### Volume per atom of SiO2 (P6_3/mmc) as a function of biaxial strain in the (10-10) plane

This search finds the biaxial strain in the (10-10) plane that brings the volume per atom of SiO2 (P6_3/mmc) to 16.324 Å³, with a tolerance of 0.030 Å³. All runs were done with non-SCC DFTB in DFTB+. Keep in mind that the calculations are available at -1.6, -0.8, 0, +0.8 and +1.6 % and at no other settings.

We start at +1.6 %. This gives 16.474 Å³.

The current value is too high, and stretching a crystal usually gives it more volume. This points to 0 % as the next setting. The run gives 16.215 Å³.

A straight line through the last two runs reaches the target at about +0.67 %. The nearest available setting is +0.8 %, which gives 16.344 Å³.

This is acceptably close to the target of 16.324 Å³, so the search is complete.